For Se2C (Pa-3), the pressure is sought at which the volume per atom comes to 25.90 Å³, with a tolerance of 0.20 Å³. Each run uses r2SCAN+rVV10 as implemented in the unnamed code. The available runs are restricted to the settings 0, 0.5, 1, 1.5 and 2 GPa.

Starting at 2 GPa, the calculation returns 25.22 Å³.

As the current value is too low and pressure lowers the volume per atom, the search moves to 1.5 GPa. The result there is 25.92 Å³.

The value is within the tolerance of the target, so the search stops here, after two runs in total.

An interpolation between the runs gives about 1.514 GPa for exactly 25.90 Å³.